## Screening crystals that contain lead for a target volume per atom

Which crystal should we pick? The candidates are 13 crystals that contain lead. The goal is a volume per atom of 27.34 Å³, within 0.80 Å³. We compute the volume per atom of each candidate separately, with HSE06 in the unnamed code. The mean atomic mass needs no new calculation. Here are the known values for all candidates.

\begin{tabular}{lrr}
\hline
candidate & structure & mean atomic mass (u) \\
\hline
Sn5PbS6 & C2/m & 82.8 \\
SnPb3Te4 & C2/m & 156.3 \\
BaCaPb4 & Pnma & 167.7 \\
SrPbO2 & P-3m1 & 81.7 \\
Pb5SeS4 & C2/m & 124.3 \\
ScTaPb2O6 & I4/m & 73.6 \\
NiPbO2 & Cmcm & 74.5 \\
SrPb3O4 & I4mm & 96.7 \\
LiCuHgPbTe4 & I-4 & 123.6 \\
PtPb & NiAs type & 201.1 \\
CaPb2 & Pnma & 151.5 \\
FeCo2Pb & Heusler & 95.2 \\
BePbN2 & I-42d & 61.1 \\
\hline
\end{tabular}

In earlier results for crystals that contain lead, mean atomic mass and volume per atom mostly rise together. So we pick candidates by their mean atomic mass. The first candidate is Sn5PbS6. Its volume per atom comes out at 24.69 Å³. To bring the value up, the next candidate has a higher mean atomic mass: SrPb3O4 (96.7 u). The result is 21.66 Å³. The value for SrPb3O4 went the wrong way. A rule of thumb is only a tendency. Clearly the mean atomic mass is not the whole story. We keep searching. Since the value is too low, a crystal with a higher mean atomic mass is chosen next. This is Pb5SeS4, with 124.3 u, and it gives 27.12 Å³. That is our crystal. In total we made three runs.